Matching the degree of spin polarisation near the Fermi level to a target across crystals of the CsCl type

Task: among 9 crystals of the CsCl type, find one with a degree of spin polarisation near the Fermi level of 91.9 % ± 3.0 %. Each candidate is calculated separately with PBEsol in FLEUR MaX-R8.1. Geometries come from an earlier relaxation with LDA. The mean atomic mass of each candidate is already known:

| candidate | mean atomic mass (u) |
|---|---|
| TmCd | 140.67 |
| GdZn | 111.31 |
| FeCo | 57.39 |
| TmHg | 184.76 |
| ErCd | 139.83 |
| MnFe | 55.39 |
| FePt | 125.46 |
| TmZn | 117.16 |
| GdSc | 101.10 |

Guide for the choice: in earlier results for crystals of the CsCl type, the degree of spin polarisation near the Fermi level was mostly higher where the mean atomic mass was higher.

First run: TmZn, giving 85.7 %. Too low, so next comes a crystal with a higher mean atomic mass: FePt, at 125.46 u. It gives 80.9 %. With FePt the result moved the wrong way, which shows that the mean atomic mass does not account for everything. Since that is too low, ErCd, with a higher mean atomic mass of 139.83 u, is next. Result: 92.7 %. This is the crystal that was looked for. Total: three runs.